Which of the crystals of space group Imm2 has the wanted formation energy

The task is to find which of 11 crystals of space group Imm2 has a formation energy of −0.22 eV/atom, give or take 0.04 eV/atom. Each candidate is calculated in turn with PBEsol+D3, using SIESTA. For each of the candidates, the mean nearest-neighbour distance is known from previous calculations:

| candidate | mean nearest-neighbour distance (Å) |
|---|---|
| Al3AsP2 | 2.3808 |
| Zn4CdSe4S | 2.4250 |
| Ga3AsP2 | 2.3698 |
| Ga5Sb4As | 2.5757 |
| Ga5Sb4P | 2.5353 |
| Mg4CdSe4S | 2.5337 |
| NaNO2 | 1.5699 |
| KNO2 | 1.6455 |
| In3AsP2 | 2.5591 |
| LiNO2 | 1.5096 |
| Mg6SiGeSn | 2.7598 |

The choice of candidates is guided by what earlier results show for crystals of space group Imm2: a larger mean nearest-neighbour distance usually comes with a higher formation energy.

1. First in line is Ga5Sb4As, with a result of −0.16 eV/atom.
2. Too high, so we move to a smaller mean nearest-neighbour distance. The choice is Mg4CdSe4S, whose mean nearest-neighbour distance is 2.5337 Å, and its result is −1.14 eV/atom.
3. The result is below the target. Turning to a crystal with a larger mean nearest-neighbour distance, we pick In3AsP2 (2.5591 Å) and get −0.20 eV/atom.

In3AsP2 meets the target with −0.20 eV/atom, after three runs.